The target is a maximum zone-centre phonon frequency without LO shift of 374 cm⁻¹ for TiTa2Al9 (Fmmm), within 1 cm⁻¹. To find the biaxial strain in the (001) plane that gives it, runs with PBEsol in the unnamed plane-wave code were made. For this search, the permitted settings are 0, +0.5, +1 and +1.5 % and no others.

The first run, at 0 %, gives 382 cm⁻¹. Because the opening run already used the outermost setting and came out too high, the search could move in one direction only. The next run used +1 %, with the result 366 cm⁻¹. From a linear estimate through the last two runs, the target lies at about +0.50 %. The closest setting, +0.5 %, gives 374 cm⁻¹. With this, the search is complete after three runs.